The density of states near the Fermi level of crystals of space group P4/mmm that contain niobium: a targeted search

Which of 13 crystals of space group P4/mmm that contain niobium has a density of states near the Fermi level of 1.392 states/eV per atom, within 0.040 states/eV per atom? We answer this by calculating one candidate at a time with PBEsol in the unnamed code. The table below lists the mean atomic mass of each candidate, which is already known.

| candidate | mean atomic mass (u) |
|---|---|
| NbMo3N4 | 54.6 |
| Sr2ZrNbO6 | 45.5 |
| HfNbV2N4 | 53.7 |
| SrNb2PbO6 | 57.7 |
| Ta3Nb | 158.9 |
| HfNbSi2 | 81.9 |
| NbCu6Mo | 71.3 |
| TaNbV2C4 | 53.0 |
| TiNb2Mo3 | 86.9 |
| TiNb3 | 81.6 |
| HfNbMo2N4 | 64.9 |
| HfNbSiC | 77.9 |
| NbIrRu2 | 121.8 |

Earlier results for crystals of space group P4/mmm that contain niobium show that those with a higher mean atomic mass mostly have a higher density of states near the Fermi level. This guides the choice of the next candidate. Run 1: HfNbSiC, which gives 0.418 states/eV per atom. The value falls short of the target. A candidate with a higher mean atomic mass is NbIrRu2 (121.8 u), and its result is 0.909 states/eV per atom. The result is below the target. We therefore choose a candidate with a higher mean atomic mass, namely Ta3Nb (158.9 u), and obtain 1.393 states/eV per atom. The search is complete: this is the crystal we were after, found after three runs.